At which biaxial strain in the (110) plane does the density of Co2PdPt (P4mm) reach 13.62 g/cm³, within 0.02 g/cm³? EAM calculations in LAMMPS answer this. No setting other than -3.6, -2.4, -1.2 and 0 % can be run.

The first run, at 0 %, gives 13.39 g/cm³. So far the result is too low, and stretching a crystal usually lowers its density. The search therefore moves to −1.2 % and obtains 13.50 g/cm³. A straight line through the last two runs reaches the target near −2.5 %. The nearest available setting is −2.4 %, which gives 13.63 g/cm³. The result is close enough to 13.62 g/cm³, and the search ends here.